Goal: among 10 crystals of space group R3m, a crystal with a density of 4.991 g/cm³ (within 0.200 g/cm³). Each candidate was run singly with PBEsol in VASP. Candidates, with their mean atomic mass already known:

| candidate | mean atomic mass (u) |
|---|---|
| InB4N5 | 22.8 |
| W2Si3C5 | 51.2 |
| ScTiO3 | 28.2 |
| Li4ZnRh2Pb | 63.3 |
| Zr3HfCN3 | 63.3 |
| Hf2Ti2N3 | 70.7 |
| Sc2Hf3C4N | 68.7 |
| ZnGaPS | 49.5 |
| Mg2SbCl | 51.5 |
| InAgPI | 95.1 |

Previous results for crystals of space group R3m had shown that the density was mostly higher where the mean atomic mass was higher. This was used to pick candidates.

1. A first calculation on Sc2Hf3C4N gave a density of 9.442 g/cm³.
2. Too high, so a crystal with a lower mean atomic mass was taken next: InB4N5 (mean atomic mass 22.8 u). It gave 5.037 g/cm³.

That matched the target of 4.991 g/cm³ within the tolerance, and the search among crystals stopped here.